For SnO (single layer), we look for the biaxial strain in its plane at which the band gap comes to 2.96 eV, allowing 0.01 eV either way. We use PBEsol in GPAW 26.7.0 for each calculation. Only the settings 0, +1, +2 and +4 % can be used for the runs, so we have to pick from this list.

Our first run is at 0 %. It gives 2.99 eV. Here is what we know so far: the first run used the end of the range, and its value is too high. The remaining settings all lie on one side of it. Trying +1 % next, we get 2.96 eV. This result is within the tolerance, and we are done after two runs.